## Searching crystals that contain titanium for a target longitudinal speed of sound

We search 10 crystals that contain titanium for one with a longitudinal speed of sound of 4.62 km/s, within 0.10 km/s. Each candidate is calculated in turn with SevenNet-0 in SevenNet 0.13.0.

The mean atomic mass is already known for every candidate and is listed below.

```
candidate              mean atomic mass (u)
Ti2TaPd3SiGe2 (Pm)                    85.48
TiCoSb (half-Heusler)                 76.19
HfTi2WO8 (C2/m)                       48.84
TiNbCo4 (Pmma)                        62.75
Hf2TiNbO8 (P1)                        52.15
HfTi2Pb3O9 (Cmm2)                     69.32
ZrHfTiN3 (Imm2)                       59.93
ZrHfTiSiO8 (P2)                       39.47
TiO2 (I4_1/amd)                       26.62
Cs4TiGeCl12 (R-3m)                    59.86
```

In earlier results for crystals that contain titanium, a higher mean atomic mass usually came with a lower longitudinal speed of sound. The search makes use of this.

1. For ZrHfTiN3, the first candidate, the longitudinal speed of sound is 6.97 km/s.
2. The result is above the target. Next is Ti2TaPd3SiGe2, with a higher mean atomic mass of 85.48 u, which gives 4.57 km/s.

The search ends here, since this crystal is the one sought.